# Finding the pressure that gives Sr2HfTiO6 (P4/mmm) the lattice parameter c we want

We run VASP 6.6.1 with LDA on Sr2HfTiO6 (P4/mmm) and change the pressure until the lattice parameter c lands on 3.917 Å, within 0.004 Å. The settings we can actually compute are 0, 4, 8 and 12 GPa, and that is the full list.

Running first at 0 GPa, we get 3.986 Å. Right now we are too high. Here the physics helps: pressure usually shortens the lattice parameters. That points us to 4 GPa, which gives 3.960 Å. A straight line through our last two results says about 10.6 GPa. We pick 12 GPa, the setting nearest to it, and get 3.914 Å. That falls inside the tolerance around the target, and we are done after three runs.